## Matching an effective electron mass within crystals that contain germanium

This search goes through 12 crystals that contain germanium until one reaches an effective electron mass of 1.6 mₑ within 0.1 mₑ. Calculations use WC in GPAW, one candidate at a time. The crystal structures were relaxed beforehand with PBEsol.

Previous calculations provide the minimum direct gap of every candidate, as listed below.

| candidate | structure | minimum direct gap (eV) |
|---|---|---|
| GeCS4 | I-4 | 2.136 |
| SiGeO4 | P6_3 | 4.490 |
| GeSnS4 | I-4 | 2.016 |
| ZrGeO4 | Pmn2_1 | 1.934 |
| GeSnO4 | P6_3 | 2.579 |
| SiGeS4 | I-4 | 2.535 |
| SiGeSnN4 | Cm | 1.087 |
| HfSiGeSnO8 | Imm2 | 1.956 |
| Si2GeO6 | C222 | 4.716 |
| Mg2SiGeO6 | Cc | 3.403 |
| Ge2OF2 | P4_2/nmc | 2.716 |
| SiGeSn2O6 | R3 | 3.046 |

Earlier results for crystals that contain germanium show that those with a larger minimum direct gap mostly have a larger effective electron mass. This guides the choice of the next candidate.

Starting with Mg2SiGeO6, we obtain an effective electron mass of 0.4 mₑ. Since the value is too low, we choose Si2GeO6, whose minimum direct gap is larger at 4.716 eV. The result is 1.6 mₑ. This is the crystal the search was looking for.